Which of 10 crystals of space group Fm-3m has a longitudinal speed of sound of 4.588 km/s, within 0.100 km/s? To answer this, we calculated the longitudinal speed of sound of the candidates one at a time, with PET-OMat-S in UPET.

Previous calculations provide the mean nearest-neighbour distance for all candidates, which are summarised in the table that follows.

```
candidate  mean nearest-neighbour distance (Å)
Rb2PtCl6                                2.6313
Sr2FeOsO6                               2.1395
Cs2PtCl6                                2.6625
Ba2MnTeO6                               2.1881
K2PtCl6                                 2.6104
SrFeRu2O6                               2.1245
Cu7Ge                                   2.5894
InCu6Sn                                 2.7308
Ba2ZnTeO6                               2.1794
MnNi6Pt                                 2.5514
```

Among crystals of space group Fm-3m, a larger mean nearest-neighbour distance has generally gone together with a lower longitudinal speed of sound in earlier results, so the search was steered accordingly.

1. For MnNi6Pt, the first candidate, the longitudinal speed of sound turned out to be 5.480 km/s.
2. With the value above the target, we moved to InCu6Sn, whose mean nearest-neighbour distance of 2.7308 Å is larger, and found 4.072 km/s.
3. A straight line through the last two results puts the target at a mean nearest-neighbour distance of about 2.6651 Å. Of the remaining candidates, Cs2PtCl6 comes nearest with 2.6625 Å, and it gave 2.338 km/s.
4. With Cs2PtCl6, the result moved away from the target instead of toward it, a reminder that the mean nearest-neighbour distance does not decide everything. The search continued. With the value below the target, we moved to Cu7Ge, whose mean nearest-neighbour distance of 2.5894 Å is smaller, and found 4.519 km/s.

That matches the target of 4.588 km/s, and the search was complete.